For GaCuO2 (R-3m), which pressure gives an elastic constant C13 of 160.0 GPa within 4.0 GPa? Calculations with PET-OMAD-S in UPET decide. Runs can be made only at 0, 5, 10, 15 and 20 GPa.

Run 1 (0 GPa): 102.2 GPa.
Since the first run already sat at an end of the range and came out too low, every remaining candidate lies on one side of it. Next: 5 GPa. Result: 120.2 GPa.
By a straight line through the last two points, the target lies at about 16.1 GPa. Next run at 15 GPa, the nearest possible setting, gives 159.4 GPa.
The result lies within the tolerance around the target 160.0 GPa. The search stops after three runs.